The question addressed here is what strain along [0001] under uniaxial stress gives NbMoN2 (P-3m1) a volume per atom of 10.06 Å³, within 0.01 Å³. It is answered by a sequence of PBEsol calculations in Quantum ESPRESSO. Calculations are available only at the following settings: -3, -2, -1 and 0 %.

A first calculation at 0 % returns 10.16 Å³. So far the result is too high. It is known that stretching a crystal usually gives it more volume. The search therefore moves to -1 %, which yields 10.11 Å³.

The straight line defined by the last two runs meets the target at approximately -2.0 %. The next run is therefore made at -2 %, the nearest available setting, giving 10.06 Å³. This value meets the target of 10.06 Å³ within the tolerance, which concludes the search.